The biaxial strain in the (001) plane at which the minimum direct gap of GaInAsP (Pmn2_1) comes to 0.332 eV, within 0.007 eV, is sought. Calculations were performed with PBEsol+D3(BJ) in SIESTA 5.4.2. Relaxation of the crystal structures had been carried out with PBE in advance. No settings other than -2, -1, 0 and +1 % were considered in the calculations.

The value obtained in the first run, at -2 %, is 0.380 eV.
The extreme setting used first gave too high a value. Consequently, only the settings on one side were left to be tried, and the run with -1 % followed, yielding 0.347 eV.
The last step did not go far enough, although in the right direction. The next run is made at 0 %, yielding 0.310 eV.
The closest result, 0.347 eV, was obtained with -1 %, but it lies outside the tolerance, as does the result for the other neighbouring setting. Of the two settings, -1 % and 0 %, neither reaches 0.332 eV, which lies between their results. Linear interpolation gives about -0.6 %.